Search over strain along [001] under uniaxial stress for a prescribed density of PdSeS (P2_1/c)

Objective: find the strain along [001] under uniaxial stress at which the density of PdSeS (P2_1/c) reaches 6.059 g/cm³ within 0.001 g/cm³. Each run is a rev-vdW-DF2 calculation in VASP 6.6.1. Runs are available only at the following settings: -2, -1, 0, +1 and +2 %.

The first run is made at +1 % and gives 6.056 g/cm³. This is below the target. One run does not show in which direction to move, so a second run is made at -1 %. It gives 5.851 g/cm³. The value moved away from the target, so the setting is changed to the other side, +2 %. Result: 6.061 g/cm³. Since the target of 6.059 g/cm³ lies between the results for the adjacent settings +1 % and +2 %, and neither is within the tolerance, the search stops here. Best result: +2 %, with 6.061 g/cm³. The straight line joining both results crosses the target at roughly +1.6 %.